Among crystals that contain titanium, a crystal with the wanted Young's modulus

Out of 12 crystals that contain titanium, we want the one with a Young's modulus of 421.76 GPa within 20.00 GPa. The Young's modulus comes from PET-OMat-S calculations in UPET, done candidate by candidate. From earlier calculations we already know the mean nearest-neighbour distance of every candidate. Here they are:

```
candidate	mean nearest-neighbour distance (Å)
CaTiMn4Si4 (C2/m)	2.4353
TiSn3Se4S4 (R3m)	2.5734
TiPdSi2 (P2_1/m)	2.4359
TiNbSiGe (Pmmm)	2.6068
Ti2Nb3Ge3 (P6_3/mcm)	2.6398
TiMo3N4 (P-6m2)	2.1408
Ti5VC6 (C2/m)	2.1362
HfTi2V2Si3 (Pmmm)	2.5931
Ti2NiMo (P4/mmm)	2.6735
TiNiIr2Si4 (Pm)	2.3559
Y2Zr3Hf2Ti (Fmm2)	3.1223
Hf2TiNb2C5 (I4mm)	2.2183
```

Earlier results for crystals that contain titanium show that those with a larger mean nearest-neighbour distance mostly have a lower Young's modulus. We use this to guide the choice among the candidates.

First up is HfTi2V2Si3, with a result of 145.21 GPa. Below target, so we go to Ti5VC6, whose mean nearest-neighbour distance is smaller at 2.1362 Å. Result: 428.53 GPa. That meets the target of 421.76 GPa within the tolerance, and the search stops here.